Selecting from crystals that contain silicon by density

The task: find, among 11 crystals that contain silicon, a crystal whose density equals 16.21 g/cm³ to within 0.30 g/cm³. MACE-MPA-0 calculations in MACE handle one candidate at a time. Each candidate comes with a known mean atomic mass, listed below.

| candidate | structure | mean atomic mass (u) |
|---|---|---|
| Zr2SiSnO8 | Amm2 | 38 |
| CdSiGeSnO7 | P1 | 40 |
| Ti2PdPtSi2 | Pmn2_1 | 76 |
| W3Si | P4_2/nbc | 145 |
| SiO2 | P3_121 | 20 |
| Si3GeC4 | Pm-3m | 26 |
| Si3GeO8 | P312 | 24 |
| HfRuSi | half-Heusler | 103 |
| Al4CoNi3Si4 | Cm | 38 |
| NbWMoSi6 | Fmm2 | 60 |
| SiGeS4 | I-4 | 38 |

For crystals that contain silicon, earlier results link a higher mean atomic mass mostly to a higher density. We pick candidates with this in mind.

1. We start with NbWMoSi6, which gives 7.25 g/cm³.
2. That is too low, so we take a crystal with a higher mean atomic mass: W3Si, with 145 u. It gives 16.09 g/cm³.

This meets the target 16.21 g/cm³, so this crystal is the one we look for. The search ends after two runs.